# Searching among films that contain indium for a crystal with a chosen ionisation energy

The aim is to find which of 10 films that contain indium has an ionisation energy of 5.40 eV, within 0.04 eV, calculating one candidate at a time with PBEsol in Quantum ESPRESSO. Relaxation of the structures had been done with PBE before this step.

Earlier calculations already provide band gap for all candidates, summarised in this table.

```
candidate	crystal structure	film	band gap (eV)
In2Se3(110)	Imm2	11.6 Å	1.193
InCuSe2(110)	I-42d	6.2 Å	0.789
GaInAsP(11-20)	P3m1	6.2 Å	1.035
GaInP2(11-20)	P3m1	8.1 Å	1.613
In2CS(11-20)	R3m	7.7 Å	0.536
AlGaInP3(010)	Imm2	8.0 Å	1.202
ScInN2(11-20)	R-3m	9.9 Å	0.384
Al2Ga2InAs5(11-20)	R3m	6.2 Å	0.351
In2TeC(11-20)	R3m	8.0 Å	0.623
In3SbP2(110)	–	13 Å, Sb at the surface	0.338
```

In earlier results for films that contain indium, band gap and ionisation energy mostly rise together: a larger band gap goes with a higher ionisation energy. This guides the choice.

The search begins with In2CS(11-20), which gives 4.98 eV. Since the result is too low, InCuSe2(110) is chosen next for its larger band gap of 0.789 eV, and it gives 5.22 eV. Next, GaInAsP(11-20) is chosen, since its band gap of 1.035 eV lies nearest to the 0.979 eV given by a straight line through the last two results. It gives 5.42 eV. That matches 5.40 eV closely enough, so the search stops after three runs.